Which of the crystals that contain cadmium has the wanted formation energy?

Which crystal has a formation energy of -1.691 eV/atom, within 0.030 eV/atom? There are 11 crystals that contain cadmium to choose from. We calculate the formation energy for one at a time, with PBE+D3 in CP2K 2026.2. We already know the mean nearest-neighbour distance of every candidate from earlier calculations. The values are as follows.

```
candidate	mean nearest-neighbour distance (Å)
MgZnCdO3 (Cm)	2.022
CdI2 (R-3m)	3.017
Mg2Cd2Te3Se (C2)	2.696
CdCl2 (R-3m)	2.666
Zn3CdHg2Te6 (Cm)	2.710
CaCd2S3 (Cmmm)	2.607
MgZn2Cd3O6 (Cm)	2.049
CdSnO3 (C2/m)	2.100
CdHgO2 (P3m1)	2.244
CdBr2 (R-3m)	2.806
BaCd3O4 (Pm-3m)	2.520
```

For crystals that contain cadmium, earlier results link the two properties: a larger mean nearest-neighbour distance mostly comes with a higher formation energy. This tells us which candidate to try.

For CaCd2S3, the first candidate, we get -0.882 eV/atom.

This is too high. So we pick a crystal with a smaller mean nearest-neighbour distance: MgZnCdO3, with 2.022 Å. It gives -1.692 eV/atom.

So this is the crystal we wanted. The search took two runs.